### Strain along [0001] under uniaxial stress required for a specified band gap in AlGaInP3 (P3m1)

Objective: find the strain along [0001] under uniaxial stress at which the band gap of AlGaInP3 (P3m1) reaches 1.80 eV, within 0.01 eV. Method: G0W0@PBE calculations in ABINIT. The crystal structures were relaxed beforehand with a different method, PBEsol. The set of permitted settings is 0, +0.8, +1.6 and +2.4 %. Runs outside this set are not possible.

The first run, at 0 %, gives 1.85 eV. First run at an extreme setting: value too high. Remaining settings are all on one side. Next run: +0.8 %, result 1.83 eV. Continuing in the same direction, the run at +1.6 % gives 1.80 eV. This is within tolerance of the target, and the search ends.